We're looking among 8 crystals of space group P3m1 for one with a minimum direct gap of 2.77 eV, to within 0.10 eV. We work through them one by one, using G0W0@HSE06 in VASP. For the structures, we started from ones relaxed with HSE06. We start from the mean atomic mass of each candidate, which is already known:

| candidate | mean atomic mass (u) |
|---|---|
| AlInP2 | 50.9 |
| AlGa2N3 | 34.7 |
| SrGaSiH | 46.6 |
| InAlN2 | 42.5 |
| InAlSb2 | 96.3 |
| SiC | 20.0 |
| AgGaS2 | 60.4 |
| AlInAs2 | 72.9 |

So to pick the next candidate, we lean on what earlier results show for crystals of space group P3m1: those with a higher mean atomic mass mostly have a smaller minimum direct gap.

First up is AlGa2N3: 4.38 eV.

The value being too high, the search turns to AlInAs2, which has a higher mean atomic mass (72.9 u). Its calculated value is 1.67 eV.

The linear estimate from the last two results says mean atomic mass should be about 57.4 u. We take AgGaS2, with 60.4 u, the closest left, and get 2.35 eV.

A straight line through the last two results puts the target at a mean atomic mass of about 52.7 u. The closest remaining candidate is AlInP2, at 50.9 u, and it gives 2.72 eV.

That matches the target of 2.77 eV within the tolerance, so this crystal is the one we wanted.